Our task is to find the pressure at which BaNbAl2O6 (I-42m) has a lattice parameter a of 5.2472 Å, within 0.0050 Å. We shall do this by running PBEsol calculations in CP2K 2026.2. You cannot pick any setting you like, though. A run can be carried out at 0, 2, 4 and 6 GPa only.

At 0 GPa, the first run comes out at 5.3122 Å. So far the value is too high. Since pressure usually shortens the lattice parameters, the next setting to try is 2 GPa, which gives 5.2831 Å.

If we draw a straight line through the last two results, it meets the target at roughly 4.5 GPa. We therefore run at 4 GPa, the closest available setting, and get 5.2565 Å. Since the last step did not go far enough, we carry on in the same direction to 6 GPa and obtain 5.2321 Å. Neither 4 GPa nor 6 GPa gives a result within the tolerance, even though the target of 5.2472 Å lies between them and they are adjacent settings. The closest result is 5.2565 Å, from 4 GPa. If we join the two results with a straight line, the target is reached at about 4.8 GPa.